For GaInN2 (P3m1), the share of Ga replaced by Al giving a lattice parameter a of 3.3501 Å within 0.0020 Å is located with PBEsol calculations in Quantum ESPRESSO 7.5. The accessible settings are limited to 0, 33.3, 66.7 and 100 %.

The calculation at 66.7 % comes first and gives 3.3195 Å. This falls short of the target, and a single point does not show which way to move. A run at 33.3 % gives 3.3355 Å. A straight line through the last two runs reaches the target at about 3 %. The nearest available setting, 0 %, gives 3.3505 Å. This meets the target within tolerance, which ends the search.